Using GPAW with PBEsol, we calculate the formation energy of one candidate at a time until one of the 11 crystals that contain hafnium comes within 0.09 eV/atom of -3.04 eV/atom.

Earlier calculations provide the volume per atom for all candidates, listed here.

| candidate | structure | volume per atom (Å³) |
|---|---|---|
| ZrHfSe4 | P2_1/c | 24.40 |
| HfN | rock salt | 11.44 |
| HfMoN | P3m1 | 13.48 |
| Hf3SnO8 | Amm2 | 11.07 |
| Ca2HfSnO6 | Fm-3m | 13.26 |
| ZrHfTiN3 | P3m1 | 10.87 |
| Hf2NiPtGe2 | R3m | 17.66 |
| ZrHf3Nb2N6 | P-3m1 | 11.16 |
| ZrHfNbSe6 | P3m1 | 21.91 |
| ZrHf3N4 | Pm-3m | 11.51 |
| HfTi2SiO8 | Immm | 10.29 |

Among crystals that contain hafnium, a larger volume per atom has mostly gone with a higher formation energy in earlier results. This tells us where to look first.

1. The search starts at ZrHfSe4, and the formation energy we obtain is -1.20 eV/atom.
2. Too high. We therefore choose Ca2HfSnO6, with a smaller volume per atom of 13.26 Å³, and obtain -2.73 eV/atom.
3. Drawing a straight line through the two latest results, we expect the target at a volume per atom of about 11.00 Å³. We take Hf3SnO8, at 11.07 Å³, and obtain -3.04 eV/atom.

This crystal is the one we were looking for, since its result lies within the tolerance of the target.